## Looking through crystals that contain lutetium for the right band gap

Target: a band gap of 1.433 eV, within 0.200 eV, among 12 crystals that contain lutetium. Each candidate is calculated separately with WC in SIESTA. The geometries used here were relaxed with r2SCAN first. For reference, the mean atomic mass of each candidate, known beforehand:

```
candidate              mean atomic mass (u)
Lu4Cu4Se7S (Imm2)                      96.2
La2Lu2Y2O9 (P3m1)                      63.3
LaLuBiP (R3m)                         138.5
LuB2C2 (P4/mbm)                        44.1
LaLu2YO6 (P4/mmm)                      67.4
LiLuRhSb (F-43m)                      101.6
NaLi2Lu3Rh3Sb3 (Imm2)                 103.0
LaLuO3 (P3m1)                          72.4
LaLuY2O6 (Pm)                          58.8
LaLuBiAs (R3m)                        149.4
NaLuRhSb (F-43m)                      105.7
LuYScAlO6 (R3)                         43.2
```

Earlier results for crystals that contain lutetium show that those with a higher mean atomic mass mostly have a smaller band gap. That guides which candidate to try. I started with La2Lu2Y2O9, which gives a band gap of 3.489 eV. Too high. Going to a higher mean atomic mass, I picked NaLi2Lu3Rh3Sb3 (103.0 u), which gives 0.382 eV. The last two results, joined by a straight line, point to a mean atomic mass of about 89.6 u. Among the candidates left, Lu4Cu4Se7S is nearest, with 96.2 u, and gives 1.303 eV. This crystal fits the target of 1.433 eV. The search ends here.